**Screening crystals of space group I-4 by band gap**

Goal: among 8 crystals of space group I-4, one with a band gap of 0.93 eV, within 0.06 eV. The band gap is calculated per candidate with PBEsol+SOC in GPAW. The crystal structures were relaxed with HSE06 before these calculations. For guidance we use the mean atomic mass, which is known for all candidates:

| candidate | mean atomic mass (u) |
|---|---|
| AlGaCu2Se4 | 67 |
| GeSnSe4 | 85 |
| Ga4InSb4P | 91 |
| InB4Sb4P | 68 |
| AlGaAu2Se4 | 101 |
| Li2AlGaSe4 | 53 |
| Al4InSb4P | 74 |
| AlGaAg2Se4 | 79 |

For crystals of space group I-4, earlier results link a higher mean atomic mass to a smaller band gap in most cases. The choice of candidates follows this rule. First we calculate Li2AlGaSe4: the band gap is 2.40 eV. The value is too high. AlGaAg2Se4, with a higher mean atomic mass of 79 u, comes next and gives 0.64 eV. A straight line through the last two results puts the target at a mean atomic mass of about 75 u. Of those left, Al4InSb4P comes nearest (74 u), and it gives 0.96 eV. With this result the target of 0.93 eV is met, and the search among the crystals is complete.